The question was at which biaxial strain in the (001) plane the volume per atom of Rb2PtCl6 (Fm-3m) reached 28.85 Å³, within 0.02 Å³. I answered it with calculations using vdW-DF2 in SIESTA. Runs were possible at -0.5, 0, +0.5 and +1 % and at no other settings.

Starting at 0 %, I got 28.98 Å³. Since stretching a crystal usually gives it more volume and the current value was too high, the next run went to -0.5 %. That run gave 28.84 Å³. With that run inside the tolerance, the search was complete after two runs.